## Search over the pressure for a target Fermi velocity of YHF (half-Heusler)

The aim of this part was to find the pressure at which the Fermi velocity of YHF (half-Heusler) reached 4.655 ×10⁵ m/s, within 0.020 ×10⁵ m/s. To answer this, calculations were run with PBE in GPAW 26.7.0. For this question, the available settings were 0, 4, 8 and 12 GPa, and each run used one of these values.

The search began at 0 GPa, with a result of 4.307 ×10⁵ m/s.

With the first result too low at the outermost setting, only one direction was left to search. I then ran 8 GPa, and it gave 4.565 ×10⁵ m/s.

A linear estimate based on the last two runs gave about 10.8 GPa. The run at the nearest available setting, 12 GPa, gave 4.669 ×10⁵ m/s.

This met the target of 4.655 ×10⁵ m/s within the tolerance, so the search was complete.

For reference, the runs from this section were collected in the following table in the order they were made.

| pressure (GPa) | mean Fermi velocity (×10⁵ m/s) |
|---|---|
| 0 | 4.307 |
| 8 | 4.565 |
| 12 | 4.669 |